**Setting the mean nearest-neighbour distance of ZnNi3C (Pm-3m) by biaxial strain in the (001) plane**

We looked for the biaxial strain in the (001) plane that brings the mean nearest-neighbour distance of ZnNi3C (Pm-3m) to 2.054 Å (tolerance 0.001 Å), calculating with PBE in GPAW. Calculations can only be run at the following settings: 0, +1, +2 and +3 %.

We started at +1 %, which gives 2.046 Å. Stretching a crystal usually moves its atoms apart, as is well established. With the value too low, the search moves to +2 % and obtains 2.050 Å.

The last two points, joined by a straight line, meet the target at about +3.0 %. We used +3 %, the nearest setting, which gives 2.054 Å. Close enough to 2.054 Å, so the search is complete.